You wanted to know what biaxial strain in the (001) plane brings the band gap of GeO2 (rutile) to 1.067 eV, give or take 0.010 eV. I ran PBE calculations in VASP to find out. The calculations can only be run at -1.5, 0, +1.5 and +3 %.

I started at 0 %, which gave 1.208 eV. That is above the target. To see which way the value moves, a second run was needed, and at -1.5 % it gave 1.334 eV. A straight line through the last two runs reaches the target at about +1.7 %. The nearest available setting is +1.5 %, which gave 1.119 eV. That step went the right way but not far enough, so I went further, to +3 %, which gave 1.068 eV. That falls within the tolerance, so no further runs were needed.